**Finding the pressure at which Ag3Sn (P-6m2) reaches a target volume per atom**

The volume per atom of Ag3Sn (P-6m2) depends on the pressure. Using LDA in VASP 6.6.1, we search for the setting that brings it to 17.4 Å³, within 0.1 Å³. Only the settings 0, 2.5, 5, 7.5 and 10 GPa can be used in the calculations.

The run at 2.5 GPa serves as a starting point and gives 17.7 Å³. It is known that pressure lowers the volume per atom. With the present value too high, the search therefore continues with 5 GPa, and the result is 17.4 Å³. The result falls within the tolerance, and the search stops after two runs.